## Finding the strain along [010] under uniaxial stress that sets the volume per atom of Si2SnO6 (C222)

For Si2SnO6 (C222), the strain along [010] under uniaxial stress is adjusted until the volume per atom comes to 16.196 Å³, within 0.010 Å³. The volume per atom is calculated with PBEsol in VASP. Runs are available only at -2.4, -1.2, 0, +1.2 and +2.4 %.

The search starts at 0 %. The result is 16.264 Å³. The last result was too high. The next setting was chosen on the side indicated by a known effect. That effect is that stretching a crystal usually gives it more volume. With -2.4 %, the value is 16.113 Å³. From a straight line through the last two runs, the target lies at about -1.1 %. At -1.2 %, the nearest setting, the result is 16.192 Å³. No further runs are needed. The tolerance is met.